Finding the pressure at which Sn9Pb (C2) has a given density

Exercise: at which pressure does the density of Sn9Pb (C2) reach 7.92 g/cm³, within 0.03 g/cm³? We answer this with calculations using PET-OMat-S in UPET. The allowed settings are 0, 1, 2 and 4 GPa. We cannot run a calculation at any other setting.

The first setting is 0 GPa. The value there is 7.31 g/cm³. The value so far is too low. We know that pressure raises the density. So the next setting is 2 GPa, on the side this points to. It gives 7.62 g/cm³. The last two runs define a straight line. On it, the target lies at roughly 3.9 GPa. The closest setting we can use is 4 GPa, which gives 7.90 g/cm³. This value is close enough to the target of 7.92 g/cm³. The search stops here.